**Finding a crystal with a given volume per atom among crystals of space group Pmm2 that contain sulfur**

Among 8 crystals of space group Pmm2 that contain sulfur, we look for one whose volume per atom equals 22.13 Å³ to within 0.10 Å³. The volume per atom is calculated with PBEsol in VASP, one candidate after another. The mean atomic mass of each candidate is known beforehand and is listed below.

| candidate | mean atomic mass (u) |
|---|---|
| ScAgTeS | 78 |
| ScAuTeS | 100 |
| BePbSeS | 82 |
| ScCuTeS | 67 |
| CdHgSeS | 106 |
| ZnHg3Se2S2 | 111 |
| Ge3SnTeSe2S | 82 |
| TaInSeS | 102 |

Our choice is guided by earlier results for crystals of space group Pmm2 that contain sulfur, in which a higher mean atomic mass mostly went along with a larger volume per atom.

The search opens with ScCuTeS, whose calculated volume per atom is 20.66 Å³. To raise the result, a candidate with a higher mean atomic mass is selected: ScAgTeS (78 u), giving 22.20 Å³. That falls within the tolerance, so the search ends here with this crystal after two runs.